**Finding the share of Hf replaced by Ti at which HfO2 (P4_2/nmc) reaches a set lattice parameter a**

The task is to find the share of Hf replaced by Ti at which HfO2 (P4_2/nmc) has a lattice parameter a of 3.5584 Å, within 0.0100 Å. The runs use PBEsol in Quantum ESPRESSO. Runs can be done only at 0, 25, 50, 75 and 100 %.

To begin, 100 % is tried, giving 3.3629 Å.

Result of the first run: too low, at an extreme setting. That leaves the settings on one side only. Next: 75 %, which gives 3.4190 Å.

Since the last step helped but fell short, 50 % comes next. It gives 3.4878 Å.

By a linear estimate from the last two runs, the target lies near 24 %. The closest setting available, 25 %, gives 3.5348 Å.

Not far enough yet, so the search continues past the last setting to 0 %, with 3.5648 Å.

Here the result meets the target of 3.5584 Å within the tolerance, and the search is finished.

An interpolation between the runs puts exactly 3.5584 Å at about 5.3 %.